### TeSe5 (C2): finding the biaxial strain in the (001) plane that gives a chosen density

Which biaxial strain in the (001) plane brings the density of TeSe5 (C2) to 5.600 g/cm³, within 0.020 g/cm³? Calculations with PBE+D3(BJ), carried out in GPAW 26.7.0, settle this. Runs are possible at -2.4, -1.2, 0, +1.2 and +2.4 % and at no other setting.

A first calculation at 0 % gives 5.681 g/cm³. At this stage the value is too high. Because stretching a crystal usually lowers its density, the search moves to +1.2 %. The result is 5.589 g/cm³. With this result the target is met within the tolerance. In total the search took two runs.